For W2MoO9 (P-3m1), the strain along [0001] under uniaxial stress is sought at which the volume per atom comes to 13.693 Å³ within 0.008 Å³. The runs use r2SCAN in VASP. Calculations are available only at the following settings: -1.5, 0, +1.5 and +3 %.

A first run is made at 0 %. It gives 13.751 Å³.

The value so far is too high. Since stretching a crystal usually gives it more volume, the next run uses -1.5 %, which gives 13.695 Å³.

The result meets the target of 13.693 Å³ within the tolerance, so no further run is needed. The search took two runs.